This search looks for the share of Sn replaced by Si that brings the lattice parameter a of AuSn (NiAs type) to 4.323 Å, with a tolerance of 0.003 Å, using PET-MAD-S 1.6 calculations run in UPET. The calculations are restricted to the following settings: 0, 4.17, 6.25 and 12.5 %.

We begin at 0 %, which yields 4.351 Å.

Since the value from the first run is too high and that run already used the end of the range, every remaining candidate lies on one side. The next candidate, 4.17 %, gives 4.335 Å.

Based on a linear estimate through the last two runs, the target should lie at about 7.3 %. At 6.25 %, the nearest available setting, the result is 4.324 Å.

The search is therefore complete after three runs.